A wanted density of states near the Fermi level among films with (110) faces

Here, 10 films with (110) faces are candidates. One of them should have a density of states near the Fermi level of 1.05 states/eV per atom, within 0.03 states/eV per atom. The candidates are calculated one by one with AM05, using SIESTA. Earlier work provides mean nearest-neighbour distance for each candidate, as listed in the following table.

```
candidate,crystal structure,film,mean nearest-neighbour distance (Å)
NiSiGe(110),–,"8 Å, Si at the surface",2.36
TiNi2SiGe2(110),–,"8 Å, Ti at the surface",2.34
LaCd(110),–,"11 Å, Cd at the surface",3.27
AlRu(110),CsCl type,8.4 Å,2.56
InP(110),–,"8 Å, In at the surface",2.63
La2MgCd(110),–,"11 Å, Mg at the surface",3.29
GaInP2(110),–,"8 Å, Ga at the surface",2.51
YSc2N3(110),I4/mmm,9.3 Å,2.21
Ti3CrFe2(110),–,"12 Å, Cr at the surface",2.52
NiSi(110),P2_13,9.6 Å,2.30
```

For films with (110) faces, earlier results indicate that mean nearest-neighbour distance and density of states near the Fermi level mostly rise together. The candidates are chosen with this in mind. For AlRu(110), taken first, a density of states near the Fermi level of 0.84 states/eV per atom is found. Too low a value is found. Next comes InP(110), whose mean nearest-neighbour distance is larger, at 2.63 Å. The result is 0.34 states/eV per atom. The result for InP(110) does not follow the rule of thumb. It is further from the target. More than the mean nearest-neighbour distance must matter. The search continues. Since the last value falls short of the target, a candidate with a larger mean nearest-neighbour distance is chosen. La2MgCd(110) (3.29 Å) gives 1.09 states/eV per atom. From a straight line through the last two results, about 3.25 Å is expected for the mean nearest-neighbour distance. LaCd(110) is nearest among those left, with 3.27 Å. It gives 1.07 states/eV per atom. This crystal meets the requirement. The search is finished after four runs.